Matching a prescribed effective electron mass within a set of crystals of three elements

Which of 9 crystals of three elements has an effective electron mass of 0.344 mₑ, within 0.020 mₑ? I calculate the effective electron mass candidate by candidate with PBE in CP2K 2026.2.

From earlier calculations I already have the minimum direct gap for every candidate:

```
candidate  structure  minimum direct gap (eV)
Ga4InN5          R3m                     0.53
HfSi2N4           Pm                     2.51
TiCd2O4         Pbam                     1.44
Li4PCl          R-3m                     0.76
Al4AsP3          R3m                     2.24
Hf3Ge3N8          R3                     1.24
Zn2In2O5    P6_3/mmc                     0.66
BaPtF6           R-3                     2.58
Sr2SbCl         P3m1                     1.32
```

For crystals of three elements, earlier results show the minimum direct gap and the effective electron mass mostly rising together: a larger minimum direct gap, a larger effective electron mass. I choose the candidates with this in mind. For the first candidate, BaPtF6, the result is 2.687 mₑ. The last value is too high. I continue with Ga4InN5, whose minimum direct gap of 0.53 eV is smaller, and get 0.090 mₑ. I estimate with a straight line through the last two results that the target lies at a minimum direct gap of about 0.73 eV. The nearest remaining candidate, Li4PCl (0.76 eV), gives 0.332 mₑ. The result is close enough to 0.344 mₑ, so this crystal is my answer.